For HfSe2 (P4_2/nmc), we search for the pressure that brings the volume per atom to 23.88 Å³ within 0.03 Å³. Each run is a revPBE calculation in GPAW. Only the settings 0, 0.5, 1, 1.5 and 2 GPa can be computed, and the search is restricted to these values.

The first run, at 1 GPa, gives 24.02 Å³. The result so far is too high, and pressure lowers the volume per atom. On that basis the search continues with 2 GPa, which returns 23.73 Å³. The last two points, joined by a straight line, suggest about 1.48 GPa. We take the nearest available setting, 1.5 GPa, which gives 23.88 Å³. This is within the tolerance, so the search ends here.